The maximum zone-centre phonon frequency without LO shift of MoSiC2 (P-4m2) is to be brought to 721.64 cm⁻¹, within 2.00 cm⁻¹, by choosing the pressure. The calculations use SevenNet 0.13.0 with SevenNet-0. Calculations can be done at 0, 2.5, 5 and 7.5 GPa and at no other setting.

A first calculation at 0 GPa yields 684.63 cm⁻¹.

A value that is too low at the outermost setting leaves a single direction open. The search therefore continues with 2.5 GPa and obtains 697.29 cm⁻¹.

By a linear estimate from the last two runs, the target lies at about 7.3 GPa. The next run is at 7.5 GPa, the nearest available setting, and gives 722.79 cm⁻¹.

The result lies close enough to 721.64 cm⁻¹, so the search stops after three runs.